The task is to find, among 10 crystals of space group Cmmm, one whose density of states near the Fermi level is 0.629 states/eV per atom, within 0.020 states/eV per atom. Candidates are calculated one after another with revPBE in SIESTA 5.4.2. Structural relaxation was done beforehand, with PBE. The table below gives the known mean atomic mass of every candidate.

```
candidate  mean atomic mass (u)
TiNbO4                     34.1
Fe3Co2Ni                   57.3
TiWO4                      49.3
VGeO4                      31.3
TiRuO4                     35.5
MnFe2                      55.5
Fe3Co2Pt                   80.1
Fe3Co2Pd                   65.3
LaNiHgSi                  106.6
ZrTi3N4                    36.4
```

For crystals of space group Cmmm, earlier results show that the density of states near the Fermi level is mostly higher where the mean atomic mass is higher. We let this guide the search.

The calculation for Fe3Co2Pd, our first candidate, gives a density of states near the Fermi level of 0.916 states/eV per atom. That result is too high, so a crystal with a lower mean atomic mass comes next: TiRuO4, whose mean atomic mass is 35.5 u. It gives 0.573 states/eV per atom. The linear estimate from the last two results points to a mean atomic mass near 40.4 u. The nearest remaining crystal is ZrTi3N4 (36.4 u), which gives 0.423 states/eV per atom. The result for ZrTi3N4 moved away from the target, against the rule of thumb, so the mean atomic mass is not all that counts. The search goes on. Because the result is too low, Fe3Co2Ni is calculated next. Its mean atomic mass of 57.3 u is higher, and it yields 0.959 states/eV per atom. Following a straight line through the last two points, we look for a mean atomic mass near 44.4 u. That leads to TiWO4 (49.3 u), with a result of 0.625 states/eV per atom. The value is within the tolerance, so the search ends with this crystal after five runs.